Using MACE-MPA-0 in MACE 0.3.16, I searched for the share of Cr replaced by Mo at which Cr3Si (Pm-3n) has a mean nearest-neighbour distance of 2.311 Å, with a tolerance of 0.010 Å. Only a fixed set of settings was available for the calculations, namely 0, 33.3, 50, 83.3 and 100 %, so the answer has to be one of these.

Starting at 100 % gives a value of 2.535 Å. The first run used the setting at one end of the available range, and the value it gave was too high. This meant that only the settings on one side of it were left to try, so the next run used 50 %, which gave 2.423 Å.

Since the last step did not go far enough, the next run was at 33.3 %, further on. The result is 2.373 Å. A straight line through the last two runs reaches the target at about 13 %. The nearest available setting is 0 %, which gives 2.316 Å. This lies close enough to the target of 2.311 Å, and the search was therefore stopped after four runs.

For reference, every run is summarised in the following table in the order it was performed.

```
share replaced (%),mean nearest-neighbour distance (Å)
100,2.535
50,2.423
33.3,2.373
0,2.316
```